**CdS (zinc blende) and the pressure needed for a target volume per atom**

This search asks which pressure gives CdS (zinc blende) a volume per atom of 25.48 Å³, to within 0.20 Å³. Each step is an r2SCAN calculation in the unnamed plane-wave code. Each candidate setting must come from this list: -2, -1, 0, 7, 15, 30, 50, 75 and 100 GPa.

At −2 GPa, the calculation returns 26.32 Å³. The current value is too high. It is known that pressure lowers the volume per atom, so the search shifts to 15 GPa and finds 21.44 Å³. Fitting a straight line to the last two runs, we expect the target at about 0.9 GPa. The run at 0 GPa, the nearest setting, returns 25.40 Å³. This result lies close enough to the target of 25.48 Å³, and the search ends after three runs.